### Screening crystals that contain nickel by mean nearest-neighbour distance

The target is a mean nearest-neighbour distance of 1.895 Å, with a tolerance of 0.020 Å. There are 15 crystals that contain nickel to choose from. Each mean nearest-neighbour distance comes from an r2SCAN calculation in VASP 6.6.1.

The mean atomic masses of all candidates are known in advance. They are shown below.

```
candidate    structure  mean atomic mass (u)
NiWO4             P2/c                  51.1
Mn4Fe8Co3Ni       I4mm                  56.4
MnFeNiPt          P4mm                  91.1
VNi3            I4/mmm                  56.8
Al2Ni5Cu        I4/mmm                  51.4
NiRu5            P-3m1                  94.0
Al7Ni5Pt2         P2/m                  62.3
Ni3PtSiGe         P3m1                  78.6
In3Ni2Ag          Cmmm                  95.0
Sr2NiWO6         Fm-3m                  51.4
NiCuPtMo9         P4mm                  98.4
Ta6NiGe2         P-62m                 143.3
NiAu2Sn         P4/mmm                 142.8
TiAlNi4          F-43m                  51.6
InNi2Sb           P2_1                  88.5
```

Candidates are chosen with one trend in mind. In earlier results for crystals that contain nickel, those with a higher mean atomic mass mostly show a larger mean nearest-neighbour distance.

The search starts with Sr2NiWO6. The result is 2.105 Å. The value is too high. The next crystal, NiWO4, has a lower mean atomic mass of 51.1 u. The result is 1.883 Å. This crystal is the one that was searched for.